**Searching crystals of space group P3m1 that contain sulfur for a wanted density**

Here we have 13 crystals of space group P3m1 that contain sulfur, and we want the one whose density is 5.770 g/cm³, give or take 0.200 g/cm³. The density of each candidate gets calculated with PET-OMat-S in UPET, one after the other.

Here is the mean atomic mass of each candidate, which is already known:

| candidate | mean atomic mass (u) |
|---|---|
| Mg2Zn2TeS3 | 50.39 |
| Zn3TeS2 | 64.64 |
| Mg2HgTe2S | 89.41 |
| Cd4Hg2SeS5 | 90.84 |
| Zn3HgTe3S | 101.45 |
| Cd5HgS6 | 79.58 |
| MgCd2HgS4 | 72.24 |
| Cd3TeS2 | 88.16 |
| Hg3TeS2 | 132.25 |
| Hg4Se3S | 133.92 |
| Mg4Hg2SeS5 | 61.47 |
| Mg2Cu4Te3S3 | 65.15 |
| Mg5PbS6 | 43.42 |

So for crystals of space group P3m1 that contain sulfur, earlier results say the mean atomic mass and the density mostly rise together. A higher mean atomic mass tends to mean a higher density, and we pick on that basis.

First up is Mg2Zn2TeS3, at 3.492 g/cm³. Below the target. Next is Zn3HgTe3S, whose mean atomic mass is higher at 101.45 u, giving 5.834 g/cm³. So the search is over, since this crystal is the one being looked for.